The task here is to find, among 13 crystals with the Heusler structure, a crystal whose density is 6.0 g/cm³ within 0.3 g/cm³. Each candidate is calculated in turn with PBEsol in VASP.

The table below gives the mean atomic mass of each candidate, which is known beforehand.

| candidate | mean atomic mass (u) |
|---|---|
| LaMg2Ag | 74 |
| VInFe2 | 69 |
| Mg2AgRh | 65 |
| ScAlNi2 | 47 |
| Li2TlPb | 106 |
| Li2SnPb | 85 |
| VFe2Sn | 70 |
| Li2CuAs | 38 |
| ZrCdAg2 | 105 |
| Li2MgIn | 38 |
| ScTaRu2 | 107 |
| AlGaRu2 | 75 |
| V2RuRe | 97 |

We know from earlier results that, within crystals with the Heusler structure, a higher mean atomic mass usually comes with a higher density, and we let this guide the choice.

The search opens with V2RuRe, which gives 12.1 g/cm³.

Since the value is too high, we choose Li2CuAs, which has a lower mean atomic mass of 38 u. The calculation yields 4.9 g/cm³.

Drawing a straight line through the last two results, we expect the target near a mean atomic mass of 47 u. The closest remaining candidate is ScAlNi2 (47 u), which yields 5.9 g/cm³.

This value lies within the tolerance of the target, so this crystal is the one we were looking for.